# Screening of crystals that contain arsenic for a chosen volume per atom

Target: a volume per atom of 25.0 Å³, within 0.4 Å³. Candidates: 12 crystals that contain arsenic. Each is calculated in turn with PBEsol in Quantum ESPRESSO 7.5.

The table lists the known mean atomic mass of each candidate.

| candidate | structure | mean atomic mass (u) |
|---|---|---|
| AlB3As2P2 | Fmm2 | 33.9 |
| Al4As2PN | I-4 | 37.8 |
| TiAlTlAs2 | P-4m2 | 85.8 |
| Mg4AsCl5 | P-62m | 34.9 |
| B4SbAs3 | P-43m | 48.7 |
| GaIn2AsN2 | P3m1 | 67.0 |
| Cu3As | ReO3 type | 66.4 |
| Al3GaAs2N2 | P-4m2 | 41.1 |
| Al3Ga3As2P4 | Pmm2 | 47.0 |
| AlAs | NiAs type | 51.0 |
| BaSrAsI | R3m | 106.7 |
| Ga5InAs6 | P3m1 | 76.1 |

For crystals that contain arsenic, earlier results link the mean atomic mass to the volume per atom. A higher mean atomic mass mostly means a larger volume per atom. Candidates are chosen accordingly.

The first candidate is AlB3As2P2. Its volume per atom comes out as 14.6 Å³. The result falls short. The search moves to a higher mean atomic mass. The candidate is GaIn2AsN2, at 67.0 u. The result is 17.5 Å³. Too low. The next pick is TiAlTlAs2, whose mean atomic mass is higher, at 85.8 u. It gives 24.6 Å³. The condition is fulfilled by this crystal. No further candidates are examined.